Our task is to locate the biaxial strain in the (001) plane that brings the strain normal to the plane of NiPt3Si4 (Pm) to 1.43 %, within 0.20 %, by means of PBE calculations in VASP 6.6.1. Calculations are available only at the following settings: -2, -1, +1 and +2 %.

We begin at +1 %, which yields -0.95 %. Because a crystal that is stretched in a plane usually gets thinner across it, a result that is too low tells us on which side of the current setting to look. The next run uses -2 % and yields 2.06 %. Drawing a straight line through the two most recent points, we expect the target at roughly -1.4 %. The closest setting we can use is -1 %. It gives 1.00 %. No available setting meets the target of 1.43 %. It lies between the results for the neighbouring settings -2 % and -1 %, but both fall outside the tolerance. The nearest result is that for -1 %, namely 1.00 %, and linear interpolation places the target at about -1.4 %.